# In2PO5 (P-1): setting the mean nearest-neighbour distance by changing the share of In replaced by Al

For In2PO5 (P-1), the share of In replaced by Al is changed until the mean nearest-neighbour distance is 1.6822 Å, within 0.0020 Å. All runs are done with PBEsol in VASP. Only the values 0, 25, 50, 75 and 100 % can be sampled in the calculations.

The search begins at 0 %, which gives 1.7720 Å. Run one used the outermost setting, and the value came out too high. The remaining settings are all on one side. The search moved to 50 %. This run gave 1.6862 Å. Not far enough yet. Continuing in the same direction, the run at 75 % gives 1.6755 Å. None of the available settings fits. The target of 1.6822 Å lies between the results of the neighbouring settings 50 % and 75 %. Neither is close enough. The best is 50 %, which gives 1.6862 Å. By a straight line, the target would be reached at about 59 %.